Our task is to locate the pressure that brings the density of ZrOs2 (P6_3/mmc) to 15.47 g/cm³, within 0.01 g/cm³, by means of SevenNet-0 calculations in SevenNet. Runs may be carried out at 0, 1.5, 3 and 4.5 GPa, and at no other settings.

At 0 GPa, the initial run gives 15.29 g/cm³. Because pressure raises the density, a result that is too low tells us on which side of the current setting to look. The next run uses 1.5 GPa and yields 15.38 g/cm³. A linear estimate from the last two results places the target near 3.0 GPa. We therefore run at 3 GPa, the nearest setting available, and obtain 15.47 g/cm³. This agrees with the target within the tolerance, and the search concludes.